**The thickness of a film with (001) faces at which Mg2ZnO3 (Immm) reaches a given electron affinity**

For Mg2ZnO3 (Immm), the question is which thickness of a film with (001) faces brings the electron affinity to 3.497 eV, within 0.030 eV. Runs with PBEsol in VASP 6.6.1 settle it. We are restricted to the settings 4.5, 9, 13.5 and 17.9 Å, since these are the only ones for which calculations can be run.

We begin at 13.5 Å and obtain 2.919 eV.

Since the value is too low and a single run gives no direction, a further run follows at 4.5 Å. It gives 3.489 eV.

With this result inside the tolerance, the search is complete. It took two runs.